The aim was a mean nearest-neighbour distance of 2.630 Å for AlIn2Sb2P (C2/m), within 0.002 Å, by adjusting the pressure. All runs were PBE calculations in CP2K. We can run at 0, 2, 4 and 6 GPa, but not at anything in between or beyond those.

I started at 0 GPa, which gave 2.678 Å.

Because pressure usually brings the atoms closer together, a value that is too high tells you which side of the range to search. I therefore went to 4 GPa and got 2.643 Å.

A straight line through the last two runs reaches the target at about 5.5 GPa. The nearest available setting is 6 GPa, which gave 2.631 Å.

That falls within the tolerance, so no further runs were needed.

The table below gathers all of those runs, in the order they were made.

| pressure (GPa) | mean nearest-neighbour distance (Å) |
|---|---|
| 0 | 2.678 |
| 4 | 2.643 |
| 6 | 2.631 |